Using GLLB-SC in GPAW 26.7.0, we calculate the effective hole mass of 11 crystals of space group Fm-3m one after another until one reaches 0.32 mₑ within 0.05 mₑ. Before these calculations, the crystal structures are relaxed with r2SCAN.

Earlier calculations provide the band gap for every candidate, as the following table shows.

```
candidate   band gap (eV)
CsTlF3                3.5
Cs2TeCl6              4.2
Li3Sb                 1.7
Cs2AgBiCl6            3.3
CsTlCl3               1.7
K3InF6                9.9
CsTlBr3               0.8
K3Sb                  2.8
Ba2BiSbO6             3.2
K2TeBr6               3.1
K3Bi                  1.9
```

The choice follows a trend from earlier results for crystals of space group Fm-3m: those with a larger band gap mostly show a larger effective hole mass. A first calculation for Cs2AgBiCl6 gives 0.48 mₑ. The value exceeds the target, and we choose K3Sb, whose band gap is smaller at 2.8 eV. It gives 0.89 mₑ. For K3Sb, the value departs from the target instead of approaching it, so band gap only partly guides the choice. We proceed with further candidates. Since the result is too high, the next candidate has a smaller band gap. For Li3Sb (1.7 eV), we obtain 0.32 mₑ. With this result, the search finds the crystal that matches the target of 0.32 mₑ.